We look for a crystal with a Debye temperature of 446.54 K, allowing 10.00 K. There are 9 candidates, all crystals that contain rubidium. The calculations use MACE-MPA-0 in MACE, one candidate at a time. Earlier calculations give the mean nearest-neighbour distance of each candidate. The table lists them.

| candidate | structure | mean nearest-neighbour distance (Å) |
|---|---|---|
| RbHf2InO6 | P4/mmm | 2.17 |
| RbK3SeS4 | R3m | 2.77 |
| RbScHf2O6 | P4/mmm | 2.13 |
| RbHf2AlO6 | P4/mmm | 2.04 |
| RbKSnI6 | Pc | 3.09 |
| RbAu3Se2 | P-3m1 | 2.70 |
| RbHf2GaO6 | P4/mmm | 2.08 |
| RbKTe3 | Cmc2_1 | 3.19 |
| Rb6PbO5 | I4mm | 2.54 |

We choose by mean nearest-neighbour distance. For crystals that contain rubidium, a larger mean nearest-neighbour distance has mostly gone with a lower Debye temperature. We begin with RbKSnI6 and get 68.11 K. The value is too low. A smaller mean nearest-neighbour distance should help, so we try RbScHf2O6 (2.13 Å). It gives 447.91 K. This crystal matches the target. The search ends.